Selection from crystals of space group Pm by transverse speed of sound

One candidate at a time, the transverse speed of sound of 13 crystals of space group Pm is calculated with MACE-MPA-0 in MACE until one comes to 2.358 km/s, within 0.100 km/s. Earlier calculations give the volume per atom of each candidate:

```
candidate     volume per atom (Å³)
SnPbTeS                       32.5
TiSbTe2Se2                    30.8
Cd4Te2SeS                     32.1
Si2GeSn3N8                    13.8
NiPd3Pt2Ge3                   15.0
NiPdIr2SiGe3                  15.1
Ni2PtIrSi4                    13.6
ZrNi3Si3Ge                    14.3
Cs3RbPb4Br12                  40.2
Be2AlGa3O8                    11.4
ZrHfTi2Si4                    16.2
Ti5Ni4Pt4Ge3                  14.6
CoPd5Si2Ge                    14.2
```

Earlier results for crystals of space group Pm show that those with a larger volume per atom mostly have a lower transverse speed of sound. This guides the choice.

First calculated: SnPbTeS, at 1.346 km/s.

To bring the value up, NiPdIr2SiGe3 is taken next, with a smaller volume per atom of 15.1 Å³. It gives 2.375 km/s.

The target value 2.358 km/s is met by this crystal, and the search stops.